**Picking from crystals of space group Fm-3m the crystal closest to a target formation energy**

We look among 11 crystals of space group Fm-3m for one whose formation energy is −2.853 eV/atom, to within 0.100 eV/atom. Each candidate is calculated separately with PBEsol in the unnamed code. For every candidate, the mean nearest-neighbour distance is available from earlier calculations. They are listed below.

| candidate | mean nearest-neighbour distance (Å) |
|---|---|
| Lu2TiCoO6 | 2.02 |
| Sr2CdWO6 | 2.13 |
| Cu3Sn | 2.62 |
| NiCu7 | 2.51 |
| InAu3 | 2.86 |
| HfCoF6 | 2.00 |
| Sr2LiReO6 | 2.07 |
| Zr2Ga6C | 2.33 |
| TaMo3 | 2.74 |
| CoPt7 | 2.74 |
| Sr2ZrSnO6 | 2.21 |

In earlier results for crystals of space group Fm-3m, mean nearest-neighbour distance and formation energy mostly rise together: a larger mean nearest-neighbour distance, a higher formation energy. That tells us where to look.

The first run, for Sr2LiReO6, gives −2.434 eV/atom.

Too high. So next a crystal with a smaller mean nearest-neighbour distance: HfCoF6, whose mean nearest-neighbour distance is 2.00 Å. It gives −2.939 eV/atom.

That settles it. This crystal is the one looked for.